### Which of the films that contain bismuth has the minimum direct gap I want?

Among 11 films that contain bismuth, I looked for a minimum direct gap of 2.50 eV to within 0.07 eV, calculating one candidate at a time with PBEsol in Quantum ESPRESSO. For each candidate, the mean nearest-neighbour distance is known from earlier calculations. Here are the values.

| candidate | crystal structure | film | mean nearest-neighbour distance (Å) |
|---|---|---|---|
| BaBiBrO2(100) | I4mm | 6.1 Å | 2.42 |
| BiS2(001) | C2/m | 13.2 Å | 2.43 |
| Bi2SeO2(101) | I4/mmm | 11.1 Å | 2.36 |
| MgTiBi2O6(11-20) | R-3 | 5.6 Å | 1.96 |
| La2BiN(100) | P4/nmm | 4.8 Å | 2.47 |
| Ga5In3Bi2N10(11-20) | – | 8 Å, Bi at the surface | 1.97 |
| BiSeCl(001) | Pnma | 11.2 Å | 2.80 |
| Bi2SO2(101) | I4/mmm | 7.3 Å | 2.29 |
| Bi2TeO2(101) | I4/mmm | 7.6 Å | 2.36 |
| AgBiO2(010) | C2/m | 8.8 Å | 2.06 |
| Ba2TaBiO6(010) | C2/m | 6.0 Å | 2.10 |

Earlier results for films that contain bismuth show that those with a larger mean nearest-neighbour distance mostly have a smaller minimum direct gap, and I used this to guide my choice.

The search opens with AgBiO2(010), whose minimum direct gap turns out to be 1.17 eV. Falling short of the target, I turned to a crystal with a smaller mean nearest-neighbour distance, MgTiBi2O6(11-20) at 1.96 Å. It gives 3.30 eV. A linear estimate points to a mean nearest-neighbour distance of roughly 2.00 Å. Among the remaining crystals, Ga5In3Bi2N10(11-20) is closest at 1.97 Å, and its result is 1.46 eV. After three runs, the search ends without a match. Going by the results so far and the rule I used to steer the search, the crystal I was after should have a mean nearest-neighbour distance between 1.96 Å and 1.97 Å. Yet none of the candidates I had not tried falls in that range. The closest I came was MgTiBi2O6(11-20), at 3.30 eV.